To pin down the biaxial strain in the (0001) plane at which SnS2 (CdI2 type) had an in-plane stress of 1.4 GPa, within 0.1 GPa, a series of PBE+D3 runs was made in VASP. Only a fixed set of settings was available for the simulations: -1, -0.5, +0.5 and +1 %.

The first run, at -1 %, gave -1.5 GPa. The value so far was too low. Since more stretching needs more tensile stress, the next run used +0.5 %, which gave 0.7 GPa. Drawing a straight line through the two latest results suggested about +0.98 %. The nearest setting, +1 %, gave 1.4 GPa. That was close enough to 1.4 GPa, and the search ended after three runs.